# Screening crystals of space group Pnma by transverse speed of sound

Using PBEsol in VASP 6.6.1, I calculated the transverse speed of sound for one candidate at a time, to find which of 12 crystals of space group Pnma reaches 2.5 km/s within 0.1 km/s.

Earlier calculations provide the mean nearest-neighbour distance for all of the candidates, which I list here.

```
candidate  mean nearest-neighbour distance (Å)
MgH2                                      1.99
BaH2                                      2.64
Mg2Ge                                     2.71
NiSi                                      2.26
LaGe                                      2.89
AgAsS                                     2.32
SrZrO3                                    2.18
MgGeO3                                    1.93
TlAgSe                                    2.81
AlPt                                      2.53
AuAsS                                     2.34
Sr2Pb                                     3.38
```

Earlier results for crystals of space group Pnma show that those with a larger mean nearest-neighbour distance mostly have a lower transverse speed of sound. I used this to guide the choice of candidates.

For Sr2Pb, the first candidate, the result was 1.5 km/s. The result being too low, the next candidate was LaGe, which has a smaller mean nearest-neighbour distance (2.89 Å). It gave 2.5 km/s. This is the crystal sought. The search took two runs in total.